**Finding a crystal with a given minimum direct gap among crystals of space group C222**

The search ran over 12 crystals of space group C222, looking for a minimum direct gap of 3.0 eV within 0.1 eV. Candidates were calculated one after another with PBE in VASP 6.6.1.

The table below gave the volume per atom for every candidate, taken from earlier calculations.

| candidate | volume per atom (Å³) |
|---|---|
| Mg6Te4SeS | 30.94 |
| Zn6Te4SeS | 26.81 |
| ZrHf2TiO8 | 13.65 |
| GeC2O6 | 10.74 |
| SnC2O6 | 12.35 |
| Cd6Te4SeS | 33.29 |
| Zn3SeS2 | 19.25 |
| ZrTi3O8 | 12.42 |
| Ge2SnO6 | 18.78 |
| ZrHfGe2O8 | 12.72 |
| Zr2HfTiO8 | 13.75 |
| ZrHfSi2O8 | 11.60 |

We relied on a trend from earlier results for crystals of space group C222: a larger volume per atom mostly came with a smaller minimum direct gap.

We started with Zn3SeS2, which gave 1.0 eV. With the result below the target, we chose GeC2O6, which had a smaller volume per atom at 10.74 Å³, and got 4.0 eV. A straight line through the last two results put the target at a volume per atom of about 13.58 Å³. Of the crystals left, ZrHf2TiO8 came nearest, with 13.65 Å³, and it gave 3.0 eV. This was the crystal we wanted, so we stopped there.